Which thickness of a hydrogen-capped film with (001) faces brings the minimum direct gap of Si (diamond) to 2.393 eV, within 0.040 eV? The answer is sought with HSE06@PBE in GPAW 26.7.0. Before these calculations, the crystal structures had been relaxed with PBEsol. Calculations are available only at the following settings: 5.4, 6.8, 8.2 and 9.5 Å.

A first calculation at 5.4 Å yields 2.737 eV. Starting at an extreme setting gave a value above the target. The remaining candidates therefore all lie on one side, and 8.2 Å is tried next. The result is 2.144 eV. The runs at 5.4 Å and 8.2 Å lie on either side of the target. At 6.8 Å, in between, we obtain 2.387 eV. This lies within the tolerance of the target, so the search ends after three runs.

The runs described above are gathered here, with the earliest first.

| thickness (Å) | minimum direct gap (eV) |
|---|---|
| 5.4 | 2.737 |
| 8.2 | 2.144 |
| 6.8 | 2.387 |